The question addressed by these PBE calculations in GPAW 26.7.0 is at which biaxial strain in the (001) plane the strain normal to the plane of Si5SnC2 (Cm) equals 1.21 %, within a tolerance of 0.20 %. Only the settings -3, -1.5, +1.5 and +3 % were available for the runs.

At -3 %, the first calculation gives a value of 2.28 %. At this point the result is too high. It is known that a crystal that is stretched in a plane usually gets thinner across it. This points the search toward +1.5 %, where the value is -1.03 %. From the last two runs, a linear estimate puts the target at about -1.5 %. The closest setting available is -1.5 %, and there the result is 1.10 %. This meets the target of 1.21 % within the tolerance, so the search stops after three runs.